A series of PBEsol calculations in SIESTA was undertaken to establish the biaxial strain in the (001) plane at which the mean nearest-neighbour distance of NaAgO (half-Heusler) lies within 0.0020 Å of 2.4504 Å. Calculations can be carried out only at the following settings: -2, -1, 0, +1 and +2 %.

The initial run was made at 0 % and produced 2.4248 Å. It is established that stretching a crystal usually moves its atoms apart. Given that the value so far is too low, the next setting to examine is +2 %, and its result is 2.4496 Å. This value agrees with the target of 2.4504 Å within the tolerance, and the search ends here.